Choosing the biaxial strain in the (001) plane that gives Bi4PClO4 (C2/m) a wanted volume per atom

The question is at which biaxial strain in the (001) plane the volume per atom of Bi4PClO4 (C2/m) reaches 19.325 Å³, within 0.040 Å³. Calculations with PBE in SIESTA answer it. Runs can be carried out at -3, -2, -1 and 0 % and at no other settings.

The first run is at 0 %. It gives 19.828 Å³. The last value was too high. It is known that stretching a crystal usually gives it more volume. We therefore try -2 %. With this setting the result is 19.352 Å³. The result falls inside the tolerance. The search is complete.